## Searching crystals that contain tin for a target maximum zone-centre phonon frequency without LO shift

Among 9 crystals that contain tin, which reaches a maximum zone-centre phonon frequency without LO shift of 168 cm⁻¹ to within 10 cm⁻¹? Calculations with UPET at the PET-OMat-S level, one crystal at a time, decide it.

Known values of the mean atomic mass for the candidates:

```
candidate              mean atomic mass (u)
CuAgSnBi (Pmm2)                      124.78
CuAuPd2Sn2 (P-3m1)                   118.46
Si7Sn (P-43m)                         39.41
HfPdSn (half-Heusler)                134.54
PdPtSn8 (C222)                       125.12
MnPt2Sn (Heusler)                    140.95
Si2Ge3Sn2C (Amm2)                     65.44
Li4NiHg2Sn (R3m)                      75.79
Ge5Sn2C (P3m1)                        76.57
```

Earlier results for crystals that contain tin show that those with a higher mean atomic mass mostly have a lower maximum zone-centre phonon frequency without LO shift, which guides the choice.

The first candidate is Si2Ge3Sn2C, with a maximum zone-centre phonon frequency without LO shift of 601 cm⁻¹. Since the value is too high, we pick MnPt2Sn with its higher mean atomic mass (140.95 u) and obtain 166 cm⁻¹. The target, 168 cm⁻¹, is met within tolerance, so the search ends with this crystal after two runs.